Which of 15 crystals that contain rubidium has a minimum direct gap of 2.21 eV, within 0.10 eV? The minimum direct gap is calculated for one candidate at a time, with PBE in VASP 6.6.1. Earlier calculations provide the formation energy of every candidate. The values are shown below.

<table>
<tr><th>candidate</th><th>structure</th><th>formation energy (eV/atom)</th></tr>
<tr><td>RbLiBi2O4</td><td>C2</td><td>-1.3644</td></tr>
<tr><td>Cs2Rb2Se3S3</td><td>Cm</td><td>-0.8188</td></tr>
<tr><td>CsRbI8</td><td>Pc</td><td>-0.8172</td></tr>
<tr><td>RbBa2PCl2</td><td>P-6m2</td><td>-1.6892</td></tr>
<tr><td>Rb4SnO4</td><td>P-1</td><td>-1.4761</td></tr>
<tr><td>CsRbICl</td><td>R3m</td><td>-1.7966</td></tr>
<tr><td>Rb2Sn2O3</td><td>R-3m</td><td>-1.4339</td></tr>
<tr><td>Rb2SrPbBr6</td><td>P2_1/c</td><td>-1.7363</td></tr>
<tr><td>Rb2Zr2O5</td><td>P4/mmm</td><td>-2.7055</td></tr>
<tr><td>Rb2Sn2I3Cl3</td><td>Pmmm</td><td>-1.1892</td></tr>
<tr><td>Rb5AuSb2</td><td>R-3m</td><td>-0.4488</td></tr>
<tr><td>Rb3As5O9</td><td>P31m</td><td>-1.4476</td></tr>
<tr><td>RbBiO2</td><td>C2/c</td><td>-1.3611</td></tr>
<tr><td>CsRbClF</td><td>P4mm</td><td>-2.2711</td></tr>
<tr><td>RbBiP2Se6</td><td>P2_1</td><td>-0.4149</td></tr>
</table>

Earlier results for crystals that contain rubidium show that those with a higher formation energy mostly have a smaller minimum direct gap. This was used to guide the choice of candidates.

1. The calculation for the first candidate, Cs2Rb2Se3S3, yields 1.09 eV.
2. A crystal with a lower formation energy is required, as the last value is too low. Rb3As5O9, whose formation energy is -1.4476 eV/atom, yields 3.10 eV.
3. A straight line through the last two results puts the target at a formation energy of about -1.1692 eV/atom. Of the remaining candidates, Rb2Sn2I3Cl3 comes closest with -1.1892 eV/atom, and it gives 0.20 eV.
4. A straight line through the last two results puts the target at a formation energy of about -1.3683 eV/atom. Of the remaining candidates, RbLiBi2O4 comes closest (-1.3644 eV/atom), and it gives 2.33 eV.
5. The straight line through the two latest results indicates a formation energy of about -1.3545 eV/atom. Among those left, RbBiO2, at -1.3611 eV/atom, is nearest. It yields 2.16 eV.

The target 2.21 eV is thereby met, so this crystal was taken as the one looked for.